Goal: find the pressure that gives ZrMo2 (cubic Laves) a Drude plasma energy of 5.23 eV, to within 0.01 eV. Method: r2SCAN in the unnamed plane-wave code. Only 0, 2.5, 5 and 10 GPa can be used as settings.

First run: 0 GPa. Result: 5.11 eV. As the first run was made at an end of the range and fell short, there is just one direction left to explore. Trying 5 GPa gives 5.23 eV. The tolerance is met, and no further run is needed.